For Al5GaN6 (P3m1) we set out to find the strain along [0001] under uniaxial stress at which its mean nearest-neighbour distance reaches 1.9012 Å, within 0.0006 Å, by calculation with PET-MAD-S 1.6 in UPET 0.3.1. Only the settings -2.4, -1.2, 0, +1.2 and +2.4 % were available for runs, and no values between them have been computed.

We began at 0 % and obtained 1.8965 Å. The value obtained so far was too low, and since stretching a crystal usually moves its atoms apart, the search moved to +2.4 %, which gave 1.9027 Å. The runs at 0 % and +2.4 % enclose the target, and a run at +1.2 %, between the two, gave 1.8995 Å. The settings +1.2 % and +2.4 % are neighbours, and the target of 1.9012 Å lies between their results, yet both miss it by more than the tolerance allows. The closest result came from +2.4 %, at 1.9027 Å, and a linear interpolation suggests the target would be reached at about +1.8 %.